## Screening crystals that contain indium for a target band gap

Here the question is which crystal among 15 crystals that contain indium reaches a band gap of 0.546 eV, within 0.100 eV. We calculate the band gap candidate by candidate with mBJ in VASP. The crystal structures used here had been relaxed beforehand with PBEsol. We can use the mean atomic mass, which is already known for all candidates, and which the table below lists.

<table>
<tr><th>candidate</th><th>mean atomic mass (u)</th></tr>
<tr><td>Al2InP3 (I-4m2)</td><td>44</td></tr>
<tr><td>ScIn3O6 (R3)</td><td>49</td></tr>
<tr><td>AlIn3As4 (P-43m)</td><td>84</td></tr>
<tr><td>InAgPt3O8 (R3m)</td><td>72</td></tr>
<tr><td>GaInO3 (P6_3/mmc)</td><td>47</td></tr>
<tr><td>Ga3InSb2As2 (Pm)</td><td>90</td></tr>
<tr><td>GaIn2BiO6 (R3)</td><td>60</td></tr>
<tr><td>GaInSbP (Pm)</td><td>84</td></tr>
<tr><td>AlIn4N5 (C2/m)</td><td>56</td></tr>
<tr><td>Li2InBiS4 (C2/m)</td><td>58</td></tr>
<tr><td>AlGa3In2P6 (Cm)</td><td>54</td></tr>
<tr><td>ScZnInO4 (R3m)</td><td>41</td></tr>
<tr><td>Al2InAs3 (Cmc2_1)</td><td>66</td></tr>
<tr><td>ScAlInN3 (P3m1)</td><td>38</td></tr>
<tr><td>AlGaIn2N4 (Pc)</td><td>48</td></tr>
</table>

The choice of candidates is guided by earlier results for crystals that contain indium, in which a higher mean atomic mass mostly comes with a smaller band gap.

As a first candidate we take ScZnInO4, which gives 3.401 eV. Too high. A crystal with a higher mean atomic mass should bring us closer, so we try GaInSbP with 84 u, which gives 0.513 eV. With this result the search is over, because this crystal is the one being sought.